We want to find, among 12 crystals of space group P4/mmm, a crystal with a maximum zone-centre phonon frequency without LO shift of 105 cm⁻¹, allowing 9 cm⁻¹ either way. The maximum zone-centre phonon frequency without LO shift is calculated one candidate after another with LDA in GPAW 26.7.0.

We start from what earlier calculations have already established, namely the volume per atom of each candidate, given in the table that follows.

| candidate | volume per atom (Å³) |
|---|---|
| GaCuS2 | 15.0 |
| Ti2CuRu | 13.6 |
| Ta3Mo | 16.6 |
| NbAlCo2 | 12.1 |
| Ti2RuMo | 14.3 |
| CsPbIBr2 | 41.2 |
| CoNiSi2 | 10.4 |
| CoRuSi2 | 11.2 |
| Hg2Pt | 21.2 |
| Ti2AlRu | 14.5 |
| Ge4Se3S | 20.3 |
| VPd | 13.3 |

Earlier results for crystals of space group P4/mmm show that volume per atom and maximum zone-centre phonon frequency without LO shift mostly move in opposite directions, so that a larger volume per atom tends to go with a smaller value of maximum zone-centre phonon frequency without LO shift. We use this to guide the choice among the candidates.

For Ti2AlRu, our first candidate, the result is 323 cm⁻¹.

The value lies above the target, so the next candidate should have a larger volume per atom. We take CsPbIBr2, with 41.2 Å³, and obtain 105 cm⁻¹.

This is the crystal we were looking for, and it took two runs to find it.